Using HSE06 in the unnamed plane-wave code, we calculate the substitution energy of one candidate at a time, looking among 9 mercury-doped crystals for one that gives 0.5 eV within 0.1 eV.

Before we start, it helps to look at the change in volume per atom of each candidate, which is known from earlier calculations.

| candidate | crystal structure | defect | change in volume (%) |
|---|---|---|---|
| TaAl3 | I4/mmm | Hg-doped, cell of 36 atoms | 1.32 |
| In2Au | antifluorite | Hg-doped, cell of 24 atoms | 0.32 |
| ZnCdSi2P4 | I-4 | Hg-doped, cell of 40 atoms | -0.09 |
| AlAgTe2 | I-42d | Hg-doped, cell of 32 atoms | 0.98 |
| Cu3AsS4 | Pmn2_1 | Hg-doped, cell of 32 atoms | 3.03 |
| TiZnO3 | R-3 | Hg-doped, cell of 40 atoms | 2.31 |
| InSb | Cmcm | Hg-doped, cell of 24 atoms | 1.31 |
| In2Pt | antifluorite | Hg-doped, cell of 24 atoms | 0.10 |
| Al5Mo | R-3c | Hg-doped, cell of 48 atoms | 0.99 |

For mercury-doped crystals, earlier results suggest that a larger change in volume per atom usually goes with a higher substitution energy. This helps us decide which candidate to try.

1. To begin, we take Hg-doped TaAl3, which gives 1.5 eV.
2. The result is above the target. Following the rule of thumb, we move to a smaller change in volume per atom and choose Hg-doped In2Au (0.32 %), which gives 0.4 eV.

This crystal matches the target closely enough, and the search is complete.